### Identification among crystals that contain silicon of a crystal with a given band gap

From a set of 11 crystals that contain silicon, a crystal with a band gap of 5.8 eV (tolerance 0.2 eV) is sought. The calculations are carried out with PBE in CP2K 2026.2, for one candidate at a time. Relaxation of the crystal structures had been carried out beforehand with r2SCAN. The mean atomic mass of each candidate is already known and is listed below.

| candidate | structure | mean atomic mass (u) |
|---|---|---|
| Si3Ge | P-4m2 | 39 |
| Ru4Si3Ge | R3 | 70 |
| ZrHfTa2Si4 | Pmm2 | 93 |
| HfSiC2 | P6_3mc | 58 |
| HfSi2O6 | C222 | 37 |
| SiO2 | Pccn | 20 |
| CsAlSiO4 | P6_3 | 36 |
| Zr2HfMoSi4 | Pm | 71 |
| ZrTi3Si3Ge | Pm | 49 |
| ScNbRu2Si2 | Pmn2_1 | 66 |
| Si6GeSnO16 | C2 | 26 |

Among crystals that contain silicon, earlier results indicate that a higher mean atomic mass mostly goes with a smaller band gap. The choice of candidates follows this trend.

1. The initial calculation, for Zr2HfMoSi4, returns 0.0 eV.
2. This lies below the target. With its lower mean atomic mass of 20 u, SiO2 is calculated next and gives 5.7 eV.

With this result inside the tolerance, the crystal sought has been found after two runs.